# Finding the biaxial strain in its plane that gives CaSnO2 (single layer) a wanted electron affinity

At which biaxial strain in its plane does CaSnO2 (single layer) have an electron affinity of 1.998 eV, within 0.006 eV? To find out, we run PBE calculations in GPAW at several settings. Calculations are available only at -1.6, -0.8, 0, +0.8 and +1.6 %, so the answer has to be chosen from among these settings.

A first calculation at 0 % yields 1.971 eV.

The result falls short of the target, and one run cannot tell us which way to go. A second run at +0.8 % gives 2.000 eV. That is close enough to the target, and the search is complete after two runs.